The question addressed here is what biaxial strain in the (0001) plane gives MoS2 (P6_3/mmc) a mean nearest-neighbour distance of 2.397 Å, allowing a deviation of 0.001 Å. It is answered by calculations with PBE+D3(BJ) in VASP. The setting may take the values -3, -2, -1 and 0 % and no others.

A first calculation at −3 % gives a value of 2.380 Å. The result up to this point is too low. Given that stretching a crystal usually moves its atoms apart, the setting −1 % is taken next, and it gives 2.392 Å. A straight line through the last two runs reaches the target at about −0.2 %. The nearest available setting, 0 %, gives 2.399 Å. Between the adjacent settings −1 % and 0 %, the results bracket the target of 2.397 Å, yet both lie outside the tolerance. The best available choice is therefore 0 %, which gives 2.399 Å. By linear interpolation, the target corresponds to about −0.3 %.